A target effective hole mass among crystals of three elements

Which of 13 crystals of three elements has an effective hole mass of 1.17 mₑ, within 0.04 mₑ? To find out, I calculated the effective hole mass with r2SCAN in VASP 6.6.1 for one candidate after another. For reference, this table shows the band gap of each candidate from earlier calculations.

```
candidate           band gap (eV)
ZnGa2Se4 (I-4)              2.025
Mg8SiGe3 (Pm-3m)            0.366
KBaI3 (Pnma)                4.561
Sc5InN6 (P-6m2)             1.480
Al4Sb3P (P-43m)             1.184
Mg5ZnS6 (Cmmm)              1.856
TaAuN2 (R-3m)               0.412
InSiP (R3m)                 1.133
ZrSiSe4 (I4_1/amd)          1.096
SiSn3C4 (P-43m)             1.939
ZrSiO4 (P321)               5.155
HfSnO4 (R-3m)               2.947
Al2In3Sb5 (C2)              0.790
```

For crystals of three elements, the earlier data suggest a pattern: the band gap and the effective hole mass mostly rise together. So when I needed a larger effective hole mass, I looked at candidates with a larger band gap. I started with Al2In3Sb5, whose effective hole mass came out as 0.11 mₑ. The value lies below the target, so I went on to KBaI3, whose band gap is larger (4.561 eV). It gave 1.15 mₑ. Since this result is within the tolerance, I stopped here. This is the crystal the search was for.